**Screening of crystals that contain titanium for a prescribed maximum zone-centre phonon frequency without LO shift**

Among 14 crystals that contain titanium, one with a maximum zone-centre phonon frequency without LO shift of 783.84 cm⁻¹ within 20.00 cm⁻¹ is searched for. Each candidate is calculated in turn with SevenNet-l3i5 using SevenNet 0.13.0.

The mean atomic mass, already known for each candidate, is listed below.

<table>
<tr><th>candidate</th><th>structure</th><th>mean atomic mass (u)</th></tr>
<tr><td>TiTa2NbC4</td><td>Cm</td><td>69</td></tr>
<tr><td>HfTiCN</td><td>P4/mmm</td><td>63</td></tr>
<tr><td>TiZn</td><td>CsCl type</td><td>57</td></tr>
<tr><td>Ti2CuPt</td><td>P4/mmm</td><td>89</td></tr>
<tr><td>TiTaAl2</td><td>Pmmm</td><td>71</td></tr>
<tr><td>TiAl2Ni</td><td>P3m1</td><td>40</td></tr>
<tr><td>TiAl2PbO6</td><td>I-42m</td><td>41</td></tr>
<tr><td>Ti2WMoC4</td><td>C2/m</td><td>53</td></tr>
<tr><td>Sr3Ti2SnO9</td><td>P4/mmm</td><td>41</td></tr>
<tr><td>BaCaTi2O6</td><td>P4mm</td><td>37</td></tr>
<tr><td>Sc3TiAl2O9</td><td>P4/mmm</td><td>25</td></tr>
<tr><td>Ti2Ta3NbN6</td><td>P-6m2</td><td>68</td></tr>
<tr><td>Ti2Cr2C3</td><td>C2/m</td><td>34</td></tr>
<tr><td>TiNbSi2</td><td>Immm</td><td>49</td></tr>
</table>

Earlier results for crystals that contain titanium show that those with a higher mean atomic mass mostly have a lower maximum zone-centre phonon frequency without LO shift. This is used to guide the choice of candidates. For Ti2Cr2C3, the first candidate, the maximum zone-centre phonon frequency without LO shift comes out as 682.47 cm⁻¹. This is too low, so a crystal with a lower mean atomic mass is taken next: Sc3TiAl2O9, with 25 u. It gives 795.17 cm⁻¹. The search among the crystals ends here, since this one fulfils the condition.